ScBO3 (R-3c): finding the pressure that gives the wanted mean nearest-neighbour distance

The question here is which pressure brings the mean nearest-neighbour distance of ScBO3 (R-3c) to 1.5219 Å, within 0.0004 Å. I ran PET-MAD-S 1.6 in UPET 0.3.1 to find it. The available runs cover 0, 1.5, 3 and 4.5 GPa and nothing in between.

At 0 GPa the result is 1.5274 Å. At this point the value was too high, and it is known that pressure usually brings the atoms closer together. Following that, I tried 1.5 GPa, which gave 1.5246 Å.

The linear estimate from the last two points is 2.9 GPa. I take 3 GPa as the nearest available setting. It gives 1.5219 Å. That is close enough, so no further runs were needed.